Which of the crystals that contain magnesium has the wanted maximum zone-centre phonon frequency without LO shift

Among 13 crystals that contain magnesium, which one has a maximum zone-centre phonon frequency without LO shift of 323 cm⁻¹, within 10 cm⁻¹? PET-MAD-S 1.6 calculations in UPET 0.3.1 are run for one candidate at a time. The table lists the mean atomic mass of all candidates, known beforehand.

```
candidate          mean atomic mass (u)
MgHgS2 (R3m)                         72
MgBeCd2Te4 (P3m1)                    96
LiMgF3 (Cmcm)                        18
CaMgS2 (P4/mmm)                      32
MgCu3Se2S2 (P3m1)                    55
MgCu5Se3S3 (P3m1)                    56
MgZnF4 (Cmmm)                        28
Mg5Cd5Se8S2 (Cm)                     69
SrMgC4 (Cmmm)                        27
Mg2Cu5 (I4/mmm)                      52
MgPbTeSe (R3m)                      110
Mg2MoP2F (P-6m2)                     38
MgCu2GeTe4 (I-4)                     92
```

For crystals that contain magnesium, earlier results indicate that the maximum zone-centre phonon frequency without LO shift is mostly lower where the mean atomic mass is higher. The search uses this to decide which candidate to try.

The first candidate is MgCu3Se2S2. Its maximum zone-centre phonon frequency without LO shift is 366 cm⁻¹. That is too high. So the next candidate has a higher mean atomic mass: MgCu5Se3S3, with 56 u. It gives 379 cm⁻¹. The rule of thumb fails for MgCu5Se3S3. Its result lies further from the target. Other things than the mean atomic mass matter too. Search continues. Mg5Cd5Se8S2 follows, as its mean atomic mass of 69 u is higher and the last result was too high. The result is 358 cm⁻¹. By a straight line through the two latest results, the target lies near a mean atomic mass of 91 u. MgCu2GeTe4 is closest among the rest, at 92 u, and gives 266 cm⁻¹. A linear estimate from the last two results gives a mean atomic mass of about 78 u. The nearest candidate left is MgHgS2 (72 u). Result: 332 cm⁻¹. This crystal meets the target. Done.